For Li4ZnIn2Co (R3m), the task is to find the biaxial strain in the (10-10) plane at which the volume per atom comes to 15.03 Å³, give or take 0.03 Å³. The runs were done with PBEsol in the unnamed plane-wave code. One thing to be aware of is that the setting cannot be varied freely. Runs are possible at -1.6, -0.8, 0, +0.8 and +1.6 % and at no other values.

The first run, at 0 %, gives 15.20 Å³. The current result is too high, and stretching a crystal usually gives it more volume. Putting those two together, the next setting to try was -1.6 %. It gave 14.86 Å³.

Drawing a straight line through the last two results puts the target at roughly -0.80 %. The closest setting I could use is -0.8 %, and it gives 15.03 Å³. Since this is within the tolerance, the search is finished, with three runs in total.